To find the pressure at which BeS (zinc blende) attains a band gap of 3.917 eV, within 0.009 eV, we performed a series of PBE calculations with GPAW 26.7.0. The crystal structures used in these calculations had been relaxed beforehand with PBEsol. Since runs are possible only at 0, 3, 6, 9 and 12 GPa, the answer is restricted to these values.

The search started from 0 GPa, which gives a value of 3.977 eV. With the first run at the edge of the range giving too high a value, the search could continue in one direction only, and the run at 6 GPa then gave 3.866 eV. A straight line through the last two results reaches the target at about 3.2 GPa. The nearest available setting is 3 GPa, which gives 3.915 eV. The calculation at 3 GPa gives 3.915 eV, which satisfies the target of 3.917 eV. In total, three runs were needed.